# Screening crystals with the wurtzite structure for a desired band gap

This search covers 14 crystals with the wurtzite structure. The target is a band gap of 1.0 eV, within 0.2 eV, calculated with PBE+D3 in CP2K for one candidate at a time.

For each candidate, previous calculations provide the volume per atom, as shown below.

| candidate | volume per atom (Å³) |
|---|---|
| LuS | 25.57 |
| HgSe | 29.67 |
| CdS | 25.62 |
| InAs | 29.15 |
| AlAs | 23.19 |
| LiF | 10.02 |
| LiBr | 24.23 |
| AlSb | 29.78 |
| HgTe | 35.77 |
| LiCl | 20.09 |
| GeSn | 30.00 |
| InN | 16.03 |
| InP | 26.11 |
| ZnSe | 22.90 |

Previous calculations on crystals with the wurtzite structure show a tendency for the band gap to be smaller when the volume per atom is larger, and this informs the selection. The search begins with GeSn. Its band gap is calculated as 0.0 eV. The result falls short of the target, so the search turns to a smaller volume per atom. With InP, whose volume per atom is 26.11 Å³, the value is 0.5 eV. A straight line through the last two results puts the target at a volume per atom of about 22.22 Å³. Of the candidates left, ZnSe comes nearest (22.90 Å³), and it gives 1.3 eV. Drawing a straight line through the two latest results gives a volume per atom of about 24.10 Å³. LiBr, with 24.23 Å³, is closest among those left and yields 4.9 eV. The result for LiBr does not follow the rule of thumb and lies further from the target. Factors other than the volume per atom must matter, so the search is continued. Since the result is too high, CdS is chosen next for its larger volume per atom of 25.62 Å³. The result is 1.1 eV. This crystal is the one sought, and the search ends here.